# Target volume per atom of BaCu2O2 (I4_1/amd): scan over biaxial strain in the (110) plane

We searched for the biaxial strain in the (110) plane that brought the volume per atom of BaCu2O2 (I4_1/amd) to 16.65 Å³, within 0.03 Å³, using r2SCAN calculations in VASP. Runs were limited to -3, -1.5, 0, +1.5 and +3 %, and the answer was sought among these settings only.

We started at 0 %, which gave 16.49 Å³.

The value at that point was too low. Since stretching a crystal usually gives it more volume, the next run used +3 %, which gave 16.82 Å³.

A linear estimate from the last two runs put the target at about +1.5 %, so we ran at +1.5 %, the closest setting available. It gave 16.65 Å³.

With this result inside the tolerance, the search was complete after three runs.

Each run described above appears in the table that follows, in the order in which it was carried out.

| strain (%) | volume per atom (Å³) |
|---|---|
| 0 | 16.49 |
| 3 | 16.82 |
| 1.5 | 16.65 |